We used VASP with PBE to work out which biaxial strain in the (0001) plane gave TaNbCo12Mo2 (P-6m2) a density of 10.23 g/cm³, allowing 0.01 g/cm³ either way. Only the settings -0.5, 0, +0.5 and +1 % are admissible for the calculations.

We opened with a run at 0 %. It returned 10.37 g/cm³. Since stretching a crystal usually lowers its density, and our value was too high, we went to +0.5 % next. It came out at 10.30 g/cm³.

Joining the last two results with a straight line pointed to about +1.00 % for the target. The run at +1 %, the nearest available setting, gave 10.23 g/cm³. This result was close enough to the target of 10.23 g/cm³, and the search ended after three runs.